For GaIn3O6 (R3), the biaxial strain in the (0001) plane is varied until the band gap reaches 1.462 eV within 0.008 eV, with each run calculated by PBEsol in Quantum ESPRESSO 7.5. At settings other than -2.4, -1.6, -0.8 and 0 %, no runs could be done.

At 0 %, the first calculation gives 1.394 eV.

With the first run at the limit of the range and its value too low, only the settings on the far side were left to try. -0.8 % came next and gave 1.465 eV.

This is within the tolerance, so the search ended after two runs.

By interpolation between the runs, exactly 1.462 eV corresponds to about -0.766 %.